Which of 15 crystals that contain hafnium reaches a density of 3.64 g/cm³, within 0.40 g/cm³? Candidates are calculated one after another with PBE in VASP. The candidates, with their known mean atomic mass:

| candidate | mean atomic mass (u) |
|---|---|
| HfSi2O6 (C2) | 36.7 |
| HfSnO4 (C2/m) | 60.2 |
| Ba2Hf2N3F3 (P-4m2) | 73.1 |
| Hf4P4C (I4/mmm) | 94.4 |
| ZrHfTi2O8 (P2/m) | 41.1 |
| HfCrN2 (Pmm2) | 64.6 |
| HfSiGe3SnP8 (Pm) | 56.5 |
| HfSi5Ge6 (Cm) | 62.9 |
| HfPtP2Cl2 (P2/m) | 84.4 |
| Zr2HfTiSe8 (Amm2) | 86.7 |
| Hf2Ga (I4/mcm) | 142.2 |
| HfWN (Cmmm) | 125.4 |
| ZrHfSe4 (Cmmm) | 97.6 |
| HfW2CN2 (I4/mmm) | 97.7 |
| Hf2SiC (Pmmn) | 99.3 |

The choice is guided by earlier results for crystals that contain hafnium: where the mean atomic mass is higher, the density is mostly higher as well.

The first candidate is HfW2CN2, with a density of 14.79 g/cm³. The result is above target. Next is HfSi2O6, with a lower mean atomic mass of 36.7 u, giving 3.77 g/cm³. The target is met within the tolerance, and this crystal ends the search.